At which biaxial strain in the (001) plane does the mean nearest-neighbour distance of ZrHfTi2Si4 (Pm) reach 2.54 Å, within 0.01 Å? Calculations with PBEsol in VASP 6.6.1 are used to answer this. Calculations are available at 0, +1.2, +2.4 and +3.6 % and at no other settings.

We begin at 0 %, where the calculation yields 2.52 Å. So far the result is too low. It is known that stretching a crystal usually moves its atoms apart, and this points the search toward +1.2 %. The value there is 2.54 Å. With this result inside the tolerance, the search stops here, having taken two runs.